Calculations with PBE0@PBE in GPAW 26.7.0 are made one candidate at a time, to find which of 14 films with (010) faces has an electron affinity of 1.2 eV, within 0.1 eV. Structural relaxation was done beforehand, with PBEsol.

As a starting point, here is the band gap of each candidate from earlier calculations.

| candidate | crystal structure | film | band gap (eV) |
|---|---|---|---|
| PbF2(010) | Pnma | 9.6 Å | 6.26 |
| Si2Ge(010) | C2/m | 7.8 Å, H-capped | 2.54 |
| ZrO2(010) | Pnma | 3.4 Å | 7.11 |
| OsSbSe(010) | P2_1/c | 12.6 Å | 0.97 |
| ZnCd3HgTe5(010) | Cm | 4.5 Å | 3.28 |
| GaPN2O(010) | Cm | 13.2 Å | 5.17 |
| Ca2ZrSnS6(010) | P2_1/c | 3.5 Å | 2.82 |
| AlGaB2N4(010) | Cm | 5.7 Å | 4.47 |
| Ga2Se3(010) | Cc | 17.5 Å | 2.88 |
| GaInN2(010) | Pmc2_1 | 11.7 Å | 2.08 |
| Ta2O5(010) | Pmmn | 6.5 Å | 4.46 |
| YIn2N3(010) | Immm | 7.2 Å | 1.93 |
| Rb2S(010) | Pnma | 10.1 Å | 3.14 |
| HfSnS4(010) | Pc | 6.3 Å | 2.30 |

Among films with (010) faces, a larger band gap has mostly gone together with a smaller electron affinity in earlier results, and that pattern guides the search.

1. A calculation for Ca2ZrSnS6(010) opens the search and yields 3.4 eV.
2. Too high, then. Next is PbF2(010), whose band gap of 6.26 eV is larger, and it yields 1.3 eV.

That matches the target of 1.2 eV, so this crystal is the one sought.